**Searching crystals of space group P4/mmm that contain oxygen for a crystal with a target density of states near the Fermi level**

Goal: a density of states near the Fermi level of 0.375 states/eV per atom (tolerance 0.005 states/eV per atom) among 9 crystals of space group P4/mmm that contain oxygen. Method: PBE in GPAW, one candidate per run. I took the structures from an earlier relaxation at the LDA level.

The candidates and their known mean atomic mass are as follows.

| candidate | mean atomic mass (u) |
|---|---|
| SrNbSO2 | 48.9 |
| BaNbSO2 | 58.9 |
| CaNbSO2 | 39.4 |
| La2TiRuO6 | 52.3 |
| HfTaPb2O6 | 87.0 |
| SrNbTeO2 | 68.0 |
| Sr2HfNbO6 | 54.3 |
| Sr2TiNbO6 | 41.2 |
| NbSnPb2O6 | 72.2 |

Earlier results for crystals of space group P4/mmm that contain oxygen link the two properties: a higher mean atomic mass mostly means a higher density of states near the Fermi level. I pick the candidate accordingly.

Starting candidate: SrNbSO2, result 0.259 states/eV per atom. The result is below the target. Next came NbSnPb2O6, with a higher mean atomic mass of 72.2 u, which gave 0.374 states/eV per atom. This crystal is the one I was looking for.